## Matching a wanted formation energy within crystals of space group Cmmm

The aim is to find, among 13 crystals of space group Cmmm, one whose formation energy comes to -2.5456 eV/atom, within 0.0900 eV/atom. I ran r2SCAN in VASP 6.6.1 for one candidate at a time. The table below lists the volume per atom of each candidate, taken from earlier calculations.

| candidate | volume per atom (Å³) |
|---|---|
| WMoSi2Ge2 | 14.22 |
| TaW7 | 16.17 |
| CsInI4 | 51.88 |
| Al3Ni2Ru | 12.28 |
| TaWO4 | 11.44 |
| BaNi3O4 | 14.61 |
| HfSiGe2O8 | 9.72 |
| TaNbW12 | 16.21 |
| ZrHfNi8As4 | 13.08 |
| HfGe3Sn2S9 | 25.18 |
| TiWSi4 | 13.68 |
| ZrNb5N6 | 10.97 |
| NbAl6W | 15.24 |

In my earlier results for crystals of space group Cmmm, those with a larger volume per atom mostly also have a higher formation energy. I used this to guide the choice, but only within crystals of space group Cmmm. The first candidate was TaW7. Its formation energy came out as -0.0296 eV/atom. To bring the value down, I turned to a crystal with a smaller volume per atom. That was HfSiGe2O8, at 9.72 Å³, which gave -2.5380 eV/atom. The value is close enough to -2.5456 eV/atom, so this crystal is the one I wanted, found after two runs.